**Candidates among crystals of three elements with a prescribed maximum zone-centre phonon frequency without LO shift**

Calculations with PBEsol in the unnamed plane-wave code, performed for one candidate at a time, were used to find which of 9 crystals of three elements has a maximum zone-centre phonon frequency without LO shift of 747.69 cm⁻¹, within 20.00 cm⁻¹. Below, the candidates are listed together with their mean nearest-neighbour distance, taken from earlier calculations.

| candidate | mean nearest-neighbour distance (Å) |
|---|---|
| ZnNiSn2 (P-3m1) | 2.553 |
| MgZnSn (half-Heusler) | 2.754 |
| InBSb2 (P3m1) | 2.425 |
| Ni4Si3Ge (Pm) | 2.277 |
| Ge2SnO6 (C222) | 1.760 |
| K2IrF6 (P-3m1) | 2.138 |
| RbInTe2 (I4/mcm) | 3.037 |
| TiTaAl6 (P4/mmm) | 2.699 |
| GeSnO4 (P2/c) | 1.911 |

For crystals of three elements, earlier results indicate that the maximum zone-centre phonon frequency without LO shift is mostly lower where the mean nearest-neighbour distance is larger. This served as a guide in the search.

For InBSb2, the first candidate, the calculated maximum zone-centre phonon frequency without LO shift is 506.46 cm⁻¹. Being too low, the value calls for a smaller mean nearest-neighbour distance. For K2IrF6, with 2.138 Å, the result is 598.58 cm⁻¹. The result falls short of the target. Moving to a smaller mean nearest-neighbour distance, we calculated GeSnO4 (1.911 Å) and obtained 756.36 cm⁻¹. No other candidates were needed, because this crystal meets the target of 747.69 cm⁻¹ within the tolerance.